**Finding a crystal with the right minimum direct gap among films that contain sulfur**

The question here is which of 16 films that contain sulfur has a minimum direct gap of 1.468 eV, within 0.090 eV. We calculate the minimum direct gap one candidate at a time with PBEsol in Quantum ESPRESSO 7.5. We start from what earlier calculations tell us about the mean nearest-neighbour distance of each candidate:

| candidate | crystal structure | film | mean nearest-neighbour distance (Å) |
|---|---|---|---|
| Zn3Cd2S5(11-20) | R3m | 5.9 Å | 2.3117 |
| Cd5TeSeS3(11-20) | R3m | 6.4 Å | 2.5316 |
| Sn2TeS(010) | Cm | 4.3 Å | 2.6978 |
| Sn3Se2S(10-10) | P-3m1 | 14.4 Å | 2.7586 |
| HfSnS4(010) | Pc | 6.3 Å | 2.4467 |
| InAgSeS(11-20) | R3m | 3.8 Å | 2.3680 |
| Pb4TeSe2S(100) | C2/m | 7.1 Å | 2.8358 |
| CdHg2S3(11-20) | P3m1 | 4.2 Å | 2.4513 |
| CdPbS2(11-20) | R-3m | 4.0 Å | 2.5384 |
| CsSO2F(010) | Pnma | 9.5 Å | 1.8561 |
| Pb4SeS3(11-20) | R-3m | 4.2 Å | 2.7086 |
| GaBSO2(010) | Ima2 | 13.5 Å | 1.6567 |
| Zn2SeS(11-20) | R3m | 7.8 Å | 2.3030 |
| Hg3SeS2(100) | I-4m2 | 6.3 Å | 2.5176 |
| CdZnS2(11-20) | R3m | 11.8 Å | 2.3417 |
| Zn2Cd3Se2S3(11-20) | R3m | 4.1 Å | 2.3557 |

We can use a trend from earlier results: among films that contain sulfur, when the mean nearest-neighbour distance goes up, the minimum direct gap mostly goes down. So when the minimum direct gap should be smaller, we pick a candidate whose mean nearest-neighbour distance is larger.

1. Our first choice is Hg3SeS2(100), and we get 0.702 eV.
2. As the result falls short of the target, Zn2SeS(11-20), with a smaller mean nearest-neighbour distance of 2.3030 Å, is calculated next and gives 2.166 eV.
3. From the last two results, a straight line says we need a mean nearest-neighbour distance of roughly 2.4053 Å. Among the remaining crystals, InAgSeS(11-20) is nearest with 2.3680 Å. Its result is 2.526 eV.
4. With InAgSeS(11-20) we actually got further from the target, which the rule of thumb didn't predict. Clearly the mean nearest-neighbour distance doesn't decide everything. To lower the result, a candidate with a larger mean nearest-neighbour distance is selected, namely CdHg2S3(11-20) (2.4513 Å). It yields 1.421 eV.

This is the one, so we stop the search here.